Selecting a crystal from crystals of three elements by its volume per atom

Which of 16 crystals of three elements has a volume per atom of 14.07 Å³, to within 0.70 Å³? To answer this, the volume per atom is calculated candidate by candidate with optB86b-vdW, using VASP. For every candidate the mean atomic mass is known in advance, and it is given in the table below.

```
candidate  structure  mean atomic mass (u)
VNi4Mo          Pmmm                    64
GaIn3As4          Cm                    89
Pb4TeSe3       Pm-3m                   149
ScAlN2        P4/mmm                    25
KCoF3         P4/mmm                    31
AuPtSn2        P-3m1                   157
MgSiAs2        I-42d                    51
ZrHfSi2       P2_1/m                    81
TlCoF3        P4/mmm                    64
TiSnS4         P-3m1                    49
Ga2Ge2Te5      P-3m1                   103
Ta2WN3          Amm2                    98
ScAlN2         P-4m2                    25
Ti3MoSi8        C222                    39
InTl3S4         I422                   107
HfTaSi4         F222                    79
```

Since earlier results for crystals of three elements show a larger volume per atom mostly accompanying a higher mean atomic mass, this relation serves as a guide in the search. For AuPtSn2, with which the search opens, the result is 21.61 Å³. The result is above the target, so we continue with InTl3S4, a candidate with a lower mean atomic mass (107 u), and obtain 25.68 Å³. The result for InTl3S4 moved away from the target, contrary to the rule of thumb, so the mean atomic mass is evidently not the only factor. The search continues nonetheless. Because the last result is too high, we move to Ti3MoSi8, whose mean atomic mass of 39 u is lower. The calculation yields 13.90 Å³. That agrees with the target of 14.07 Å³ closely enough, so this is the crystal in question, and the search stops.